# Searching crystals of space group P3m1 for a target maximum zone-centre phonon frequency without LO shift

This search goes through 12 crystals of space group P3m1 until one reaches a maximum zone-centre phonon frequency without LO shift of 298.33 cm⁻¹ within 20.00 cm⁻¹. Calculations use rev-vdW-DF2 in CP2K, one candidate at a time.

The table lists the bulk modulus of each candidate, taken from earlier calculations.

```
candidate  bulk modulus (GPa)
PtSnS4                  43.38
NbMoSe3S                49.82
MoSeS                   49.23
MoSnTe4                 27.13
InBSbN                  83.10
Ag2PbBiI                29.51
Ti2Se3S                 41.37
ScInN2                 132.46
Zr2Se3S                 36.13
Ag2PbPI                 38.98
ZnCd3Te4                38.85
K2Pb2SbP                21.06
```

In earlier results for crystals of space group P3m1, the maximum zone-centre phonon frequency without LO shift is mostly higher where the bulk modulus is higher. The search relies on this within these crystals.

The first candidate is InBSbN, with a maximum zone-centre phonon frequency without LO shift of 823.73 cm⁻¹. That is too high, so a crystal with a lower bulk modulus comes next: K2Pb2SbP, with a bulk modulus of 21.06 GPa. It gives 231.83 cm⁻¹. From a linear estimate, the target lies at a bulk modulus of about 28.03 GPa. Among the candidates left, MoSnTe4 is closest with 27.13 GPa, giving 213.94 cm⁻¹. Contrary to the rule of thumb, MoSnTe4 moved the result away from the target. The bulk modulus alone does not decide. Since the value is too low, we choose Ti2Se3S, whose bulk modulus is higher at 41.37 GPa. The result is 349.15 cm⁻¹. A straight line through the two latest results suggests a bulk modulus of about 36.02 GPa. The next run is for Zr2Se3S, at 36.13 GPa, and gives 309.12 cm⁻¹. This crystal matches the target of 298.33 cm⁻¹, and the search ends after five runs.